## Determination of the biaxial strain in the (0001) plane at which SiC (P6_3mc) attains a given mean nearest-neighbour distance

For SiC (P6_3mc), the mean nearest-neighbour distance depends on the biaxial strain in the (0001) plane. The aim is to find the setting that gives 1.9042 Å within a tolerance of 0.0004 Å, and PET-OMat-S calculations in UPET are used for this. It is assumed that runs are possible at 0, +0.75, +1.5 and +2.25 % and at no other settings.

A first run is made at 0 %, and a value of 1.8944 Å is obtained. It is known that stretching a crystal usually moves its atoms apart. With the current value too low, the setting is therefore moved to +0.75 %, and 1.9016 Å is obtained. As the previous step was correct in direction but short of the target, the next run is made at +1.5 %, giving 1.9031 Å. From a linear estimate based on the last two results, the target should be reached near +2.05 %. The run is therefore made at +2.25 %, the closest setting available, and 1.9041 Å is obtained. This value is accepted, as it lies within the tolerance of the target.